## Which share of In replaced by Ga gives AlIn3O6 (R3) the wanted mean nearest-neighbour distance

The question was at which share of In replaced by Ga the mean nearest-neighbour distance of AlIn3O6 (R3) reached 1.994 Å, within 0.008 Å. We answered it with MACE-MPA-0 calculations in MACE. The available settings were 0, 33.3, 66.7 and 100 %. No others could be used.

The first run was at 66.7 %. It gave 1.950 Å.

The result fell short. We needed a second point, so we ran at 33.3 %. The value was 1.972 Å.

Still short of the target, but in the right direction. We continued to 0 %, which gave 2.012 Å.

Results for the neighbouring settings 0 % and 33.3 % bracketed the target of 1.994 Å. Neither was close enough. The best was 0 %, with 2.012 Å. A straight line between the two results hit the target at about 15 %. No setting was found.